**Finding the biaxial strain in the (001) plane that gives CdZnS2 (P-4m2) a wanted elastic constant C13**

The question here concerns CdZnS2 (P-4m2): what biaxial strain in the (001) plane brings its elastic constant C13 to 63.59 GPa, give or take 0.40 GPa? Calculations with PBEsol, carried out in Quantum ESPRESSO, provide the answer. The calculations, however, can only be carried out at -2.4, -1.2, 0, +1.2 and +2.4 %, and at no other settings.

At 0 %, the initial run gives a value of 61.06 GPa. The value so far lies below the target. Since one run cannot show the direction to go, we try +1.2 % next and obtain 59.20 GPa. A straight line through the last two runs reaches the target at about -1.6 %. The nearest available setting is -1.2 %, and there the result is 63.52 GPa. The result is close enough to the target value of 63.59 GPa to fall within the tolerance, and the search is complete after three runs.